# Identifying a crystal among films with (11-20) faces with a required surface energy

Which of 10 films with (11-20) faces has a surface energy of 1.63 J/m², within 0.05 J/m²? The surface energy is calculated for one candidate at a time with PET-MAD-S 1.6 in UPET. For each candidate, the mean nearest-neighbour distance has already been calculated. These values are as follows.

| candidate | crystal structure | film | mean nearest-neighbour distance (Å) |
|---|---|---|---|
| Ca2NCl(11-20) | R-3m | 9.0 Å | 2.438 |
| Hg5Te3Se2(11-20) | R3m | 6.9 Å | 2.704 |
| CdHgS2(11-20) | R3m | 4.1 Å | 2.458 |
| GaAlAs2(11-20) | P3m1 | 16.0 Å | 2.438 |
| La2Au2SnAs(11-20) | P-6m2 | 7.0 Å | 2.815 |
| Nb2C(11-20) | CdI2 type | 4.7 Å | 2.099 |
| Ga5As4P(11-20) | R3m | 4.0 Å | 2.376 |
| MgGeN2(11-20) | P3m1 | 6.4 Å | 1.843 |
| TiNbN2(11-20) | P3m1 | 8.0 Å | 1.953 |
| Ag2F(11-20) | CdI2 type | 7.4 Å | 2.421 |

Previous calculations on films with (11-20) faces show that a lower surface energy is mostly found together with a larger mean nearest-neighbour distance. The next candidate is chosen with this in mind.

For the first candidate, CdHgS2(11-20), the surface energy comes out as 0.29 J/m². The value lies below the target. Moving to a smaller mean nearest-neighbour distance, the next choice is TiNbN2(11-20) (mean nearest-neighbour distance: 1.953 Å), with the result 1.64 J/m². This candidate satisfies the target within the tolerance, which completes the search after two runs.